To find where the formation energy of LiSbS2 (C2/c) equals −0.734 eV/atom within 0.004 eV/atom, we vary the share of S replaced by Se and calculate each setting with PBEsol in GPAW. We compute this quantity only at 0, 25, 50, 75 and 100 %.

We start at 25 % and obtain −0.710 eV/atom. A second run at 50 % gives −0.690 eV/atom. It is needed because the first value is too high and one run does not show which way to move. We reverse direction and run at 0 %, because the last step led away from the target, and obtain −0.736 eV/atom. The result meets the tolerance, and no further runs are needed. An interpolation between the calculated points reaches −0.734 eV/atom exactly at about 1.9 %.